The effective hole mass of crystals that contain copper: a targeted search

We look for a crystal among 13 crystals that contain copper whose effective hole mass is 0.326 mₑ, to within 0.030 mₑ. Each candidate is calculated separately with r2SCAN+D3(BJ)-ATM, using the unnamed plane-wave code.

Earlier calculations already give the band gap for every candidate. These values are collected in the following table.

```
candidate     structure  band gap (eV)
Al3CuP2Se2        P-4m2          1.186
CuH12C4I2N20       P4nc          1.111
TaCuAg2Te4        P-42m          1.317
Ga4Cu2P2SeS3         C2          0.770
Ga2Cu2SeS3           C2          1.132
NbCu3Se2S2         Cmm2          1.615
Ga4Cu2P2Se3S         C2          0.676
NbCu3Se4          P-43m          1.526
GaCuSeS              Cc          0.963
In2Cu2SeS3           C2          0.323
Ga2Cu2Se3S           C2          0.792
Cu2S           P4_32_12          0.932
NbCu3S4           P-43m          1.823
```

Previous results for crystals that contain copper suggest a rule we can use here: a larger band gap mostly comes with a larger effective hole mass. We pick candidates accordingly.

The first candidate is Al3CuP2Se2. Its effective hole mass comes out as 0.665 mₑ. Too high. The next candidate should have a smaller band gap, so we take Ga4Cu2P2Se3S, whose band gap is 0.676 eV. Result: 0.296 mₑ. This value matches the target of 0.326 mₑ, so the crystal is the one sought, and we stop here.